This memo tracks a search: for In3Cu5O4 (Cm), what pressure brings the density to 6.942 g/cm³ within 0.020 g/cm³? Each run uses PBEsol in VASP. The choice is restricted to the settings we can actually run, which are 0, 1.5, 3, 4.5 and 6 GPa.

Our first run is at 0 GPa. It comes out at 6.467 g/cm³. So far the result is too low. We know that pressure raises the density, so that points to 3 GPa as the next setting. It gives 6.713 g/cm³. A linear estimate from the last two points puts the target near 5.8 GPa, so we run the closest setting, 6 GPa, and get 6.935 g/cm³. Close enough to the target of 6.942 g/cm³, so we are done after three runs.